### Target maximum zone-centre phonon frequency without LO shift for SnSiO4 (Cmmm) and the biaxial strain in the (001) plane that yields it

For SnSiO4 (Cmmm), the biaxial strain in the (001) plane is changed until the maximum zone-centre phonon frequency without LO shift comes to 971.5 cm⁻¹, within 2.0 cm⁻¹. Method: rigid-ion Morse. Program: LAMMPS. Runs are available only at -1.5, -1, -0.5 and 0 %.

At 0 %, the first run gives 938.8 cm⁻¹. First run: extreme setting, value too low. Remaining settings lie on one side. Run at −1 % gives 961.3 cm⁻¹. A linear estimate from the last two runs puts the target at about −1.45 %. The next run is at −1.5 %, the nearest setting. Result: 972.8 cm⁻¹. This is within the tolerance. The search ends.

All runs are listed below in the order in which they were made.

```
strain (%)  max. phonon at Γ, no LO shift (cm⁻¹)
0                                          938.8
−1                                         961.3
−1.5                                       972.8
```